This search varies the shear strain between [1-100] and [0001] for B (R-3m) until its maximum zone-centre phonon frequency without LO shift comes within 0.60 cm⁻¹ of 1182.88 cm⁻¹. Each run uses PBEsol in VASP 6.6.1. Runs are possible only at 0, +1.2, +2.4 and +3.6 %.

At +2.4 %, the first result is 1188.85 cm⁻¹. The value is too high. To learn which way it moves, we run at 0 % as well and obtain 1182.71 cm⁻¹.

That is within the tolerance. The search ends after two runs. Interpolation between the runs gives about +0.07 % for exactly 1182.88 cm⁻¹.